Finding the biaxial strain in the (10-10) plane that gives Si3N4 (P6_3/m) the volume per atom we want

Our goal here is a volume per atom of 10.77 Å³ for Si3N4 (P6_3/m), within 0.03 Å³. We vary the biaxial strain in the (10-10) plane and calculate each setting with PBE in VASP 6.6.1. Here the calculations cover -2, -1, 0, +1 and +2 % and no other settings.

Running first at -2 %, we get 10.34 Å³. Right now we are too low. Here the physics helps: stretching a crystal usually gives it more volume. That points us to 0 %, which gives 10.62 Å³.

If we draw a straight line through the last two points, it reaches the target near +1.1 %. We run the closest available setting, +1 %, and get 10.76 Å³. We now hit 10.77 Å³ within the tolerance, which finishes the search after three runs.

This table collects the runs described above, in the order we did them.

| strain (%) | volume per atom (Å³) |
|---|---|
| -2 | 10.34 |
| 0 | 10.62 |
| 1 | 10.76 |